### Search for a given substitution energy in antimony-doped crystals

Which of 8 antimony-doped crystals reaches a substitution energy of 1.4 eV, within 0.1 eV? PBEsol calculations in the unnamed code test one candidate at a time.

The table lists the distance to the site's neighbours of each candidate, as known from earlier calculations.

```
candidate   crystal structure                                                                 defect  mean distance to neighbours (Å)
In2Ag2Se3S                 C2                                             Sb-doped, cell of 32 atoms                           2.7211
Ti2Sn                P6_3/mmc                                             Sb-doped, cell of 36 atoms                           2.8980
TiPtTe2Se2                  –                                      Sb-doped, sheet, cell of 24 atoms                           2.8399
KZn2BBr2O3                R32                                             Sb-doped, cell of 63 atoms                           2.2420
NiPt5SiGe3               Amm2                                             Sb-doped, cell of 30 atoms                           2.6421
HgTe                   P3_221  Sb-doped, +2.25% biaxial strain in the (0001) plane, cell of 24 atoms                           2.7107
Nb3Sn                   Pm-3n                                             Sb-doped, cell of 32 atoms                           2.9269
Hf2Ti2NbN5                R3m                                             Sb-doped, cell of 40 atoms                           2.2639
```

Earlier results for antimony-doped crystals show that a larger distance to the site's neighbours mostly goes with a lower substitution energy, which guides the choice.

First up is Sb-doped HgTe, at 0.6 eV. To go up, the next choice is Sb-doped NiPt5SiGe3, whose distance to the site's neighbours of 2.6421 Å is smaller. It gives 0.7 eV. The result is too low. Next comes Sb-doped Hf2Ti2NbN5, whose distance to the site's neighbours is smaller (2.2639 Å). It gives 6.1 eV. Outcome: none. By the search rule and the results so far, the distance to the site's neighbours should lie between 2.2639 Å and 2.6421 Å. No remaining candidate has a distance to the site's neighbours in that interval. The nearest value came from Sb-doped NiPt5SiGe3 (0.7 eV).